**Searching over the biaxial strain in the (001) plane for a wanted density of V2O5 (P2_1/m)**

Our goal is a density of 3.797 g/cm³ for V2O5 (P2_1/m), within 0.006 g/cm³, and the setting we can change is the biaxial strain in the (001) plane. We find it by running HSE06+D3(BJ) calculations in the unnamed plane-wave code. The settings available to us are limited to -2.4, -1.2, 0, +1.2 and +2.4 %, so the search has to stay within these values.

We begin at 0 %. This first run gives 3.878 g/cm³. The value so far is too high. We know that stretching a crystal usually lowers its density, so the next setting should lie on the side this points to. We try +1.2 %, which gives 3.840 g/cm³. A straight line through the last two runs reaches the target at about +2.6 %. The nearest setting available is +2.4 %, and it gives 3.799 g/cm³. That result lies within the tolerance, and we can stop here. The search took three runs.